To answer at which pressure the minimum direct gap of Zn2TeSe (P3m1) reaches 0.65 eV within 0.01 eV, runs with PBEsol in GPAW are carried out. Within this work, runs are possible at 0, 2, 4, 6 and 8 GPa and at no other settings.

Starting at 0 GPa, the calculation gives 0.50 eV.

Because the opening run already used the outermost setting and came out too low, the search could move in one direction only. The next run used 2 GPa, with the result 0.56 eV.

Still short of the target after a step in the right direction, the search goes on to 6 GPa. The result is 0.65 eV.

Here the tolerance is met, and the search stops after three runs in total.